We have 9 crystals of four elements to choose from. We want one with a shear modulus of 20.56 GPa, give or take 4.00 GPa. Each candidate is calculated in turn with PET-OMat-S in UPET. We already know the volume per atom of each candidate from earlier calculations:

| candidate | volume per atom (Å³) |
|---|---|
| In4SbAs2P (R3m) | 30.5 |
| ZnCd5SeS5 (P31m) | 25.7 |
| Fe3CoNi5Pt3 (Pmmm) | 12.1 |
| TiNb3CN3 (P4/mmm) | 10.8 |
| AlGaFeF9 (P3m1) | 13.6 |
| Mg3Zn3Ga4N8 (C2) | 12.2 |
| CdSnTeSe (P3m1) | 35.5 |
| Mg8SiGe2Sn (I4/mmm) | 22.9 |
| CoRuSiGe (Pm) | 13.5 |

Among crystals of four elements, a larger volume per atom mostly goes with a lower shear modulus, according to earlier results. That helps us pick the next candidate.

We start with TiNb3CN3. The result is 130.14 GPa. This is too high, so we go to a crystal with a larger volume per atom. That is CdSnTeSe, with 35.5 Å³. Its result is 8.15 GPa. Using a straight line through the last two results, we aim for a volume per atom near 33.0 Å³. The best match left is In4SbAs2P, at 30.5 Å³. It gives 22.36 GPa. The calculation for In4SbAs2P gives 22.36 GPa, which meets the target. The search took three runs.